At which share of Ga replaced by Al does the band gap of BeGa2O4 (P2_1/m) reach 5.2 eV, within 0.1 eV? Calculations with HSE06+D4 in the unnamed plane-wave code answer this. The structures used here come from an earlier relaxation with PBE. Values are available at 0, 25, 50, 75 and 100 %. Other settings have no entries.

The first run, at 75 %, gives 5.5 eV. This is too high. One run does not show which way to go, so a second run is made at 100 %. It gives 6.1 eV. Wrong direction. A run at 25 %, on the other side, gives 4.7 eV. By a straight line through the last two points, the target lies at about 52 %. Nearest setting: 50 %. Result: 5.1 eV. The result is within the tolerance, so no further run is needed.